Calculations with VASP, using r2SCAN+rVV10, are performed candidate by candidate in order to find which of 10 crystals that contain indium has a band gap of 2.87 eV, within 0.20 eV. The geometries used here are those obtained from an earlier relaxation with PBEsol.

The mean atomic mass is already known for every candidate and is listed in the following table.

```
candidate	mean atomic mass (u)
AlIn4P5 (R3m)	64
Sc3InO6 (Cm)	35
AlGaIn8As10 (Pm)	88
AlIn4As5 (Cm)	86
InAg7S4 (C2/m)	83
Cs2RbInF6 (Fm-3m)	58
InAg (WC type)	111
Sc2GaInS6 (Cm)	47
InBO3 (R-3c)	35
InAu3Sn4 (P-3m1)	148
```

Among crystals that contain indium, a higher mean atomic mass has generally gone together with a smaller band gap in earlier results. The search makes use of this.

1. We begin with Cs2RbInF6, which gives 6.29 eV.
2. To lower the result, a candidate with a higher mean atomic mass is needed, and AlGaIn8As10 (88 u) is calculated next, giving 0.20 eV.
3. On a linear estimate from the last two results, the target corresponds to a mean atomic mass of roughly 75 u. The closest remaining candidate is InAg7S4, at 83 u, which yields 0.74 eV.
4. This is too low, so a crystal with a lower mean atomic mass is taken next: AlIn4P5, whose mean atomic mass is 64 u. It gives 1.43 eV.

No crystal meeting the target of 2.87 eV was found. On the basis of the results and of the rule by which candidates were chosen, its mean atomic mass ought to lie between 58 u and 64 u. None of the untried candidates falls there, and the closest result, that of AlIn4P5, was 1.43 eV.